CoNi3Si8 (R-3m): the strain along [100] under uniaxial stress that gives a transverse strain of 0.341 % within 0.060 % is sought. Each run uses LDA in CP2K. The available settings are -2, -1, +1 and +2 %, and no others can be run.

At -2 % the result is 0.641 %. As a crystal that is stretched in one direction usually shrinks across it, a value that is too high calls for a step toward +1 %. That run gives -0.325 %. Drawing a line through the last two results gives about -1.1 %. At -1 % the result is 0.326 %. Close enough to the target of 0.341 %. Search finished.